Tuning the lattice parameter b of Ga2InAs2P (Imm2) by means of the share of As replaced by Sb

The aim here is to find the share of As replaced by Sb at which Ga2InAs2P (Imm2) has a lattice parameter b of 12.2621 Å, within 0.0300 Å, using PBEsol calculations in VASP 6.6.1. Calculations can be carried out only at 0, 25, 50, 75 and 100 %, so any answer is restricted to these settings.

At 0 %, the initial run yields 12.1147 Å. With the first run at the limit of the range giving too low a value, the remaining settings all lie on one side of it. Of these, 50 % is taken next. The result is 12.4007 Å. A straight line through the last two runs reaches the target at about 26 %. The nearest available setting is 25 %, which gives 12.2621 Å. The result is close enough to 12.2621 Å, and the search stops here after three runs.

A complete list of the runs, in chronological order, is given below.

```
share replaced (%)    b (Å)
0                   12.1147
50                  12.4007
25                  12.2621
```